## Screening crystals of space group R3m that contain carbon by density

Which of 12 crystals of space group R3m that contain carbon reaches a density of 7.92 g/cm³, within 0.20 g/cm³? We answer by computing candidates in turn with rev-vdW-DF2 in VASP. The following table gives the known mean atomic mass for all candidates.

| candidate | mean atomic mass (u) |
|---|---|
| GeSn4C3 | 72.9 |
| Ta2Si3Sn2C3 | 72.0 |
| Ge3C2 | 48.4 |
| Sn3C2 | 76.0 |
| PtSi4SnC4 | 47.4 |
| GePbTeC | 104.9 |
| Si4GeSnC4 | 35.2 |
| Si3C2 | 21.7 |
| Sc4GeC2 | 39.5 |
| Tl4GeC2 | 130.6 |
| Si3GeSnC3 | 39.0 |
| GeSn2C2 | 66.8 |

The choice of candidates follows a trend in earlier results for crystals of space group R3m that contain carbon. There, a higher mean atomic mass mostly comes with a higher density. GeSn4C3 is calculated first. The result is 6.37 g/cm³. The value lies below the target, so we move to a higher mean atomic mass. GePbTeC has 104.9 u and gives 8.04 g/cm³. The target, 7.92 g/cm³, is thus met by this crystal. In total the search took two runs.